Using MS2 in GPAW 26.7.0, we calculate the density of states near the Fermi level of 8 crystals of space group P4mm one by one until a value of 0.436 states/eV per atom, within 0.009 states/eV per atom, turns up. Before these calculations, the structures were relaxed with rev-vdW-DF2.

For each candidate, the mean atomic mass is known in advance:

| candidate | mean atomic mass (u) |
|---|---|
| CuSnS2 | 61.6 |
| ZnSnS2 | 62.1 |
| CuAgSn2 | 102.2 |
| CuSn3O4 | 60.5 |
| Cr2TeSe | 77.6 |
| In2CuAg | 100.3 |
| ZnSnTe2 | 109.8 |
| ZnSnSe2 | 85.5 |

Earlier results for crystals of space group P4mm point to a trend. A higher mean atomic mass mostly comes with a higher density of states near the Fermi level, so we pick candidates accordingly. The calculation for CuSn3O4, our first candidate, gives a density of states near the Fermi level of 0.194 states/eV per atom. The result is below the target, which points to a crystal with a higher mean atomic mass. For CuAgSn2, with a mean atomic mass of 102.2 u, the value obtained is 0.432 states/eV per atom. That matches the target within the tolerance. This crystal is the one we were looking for.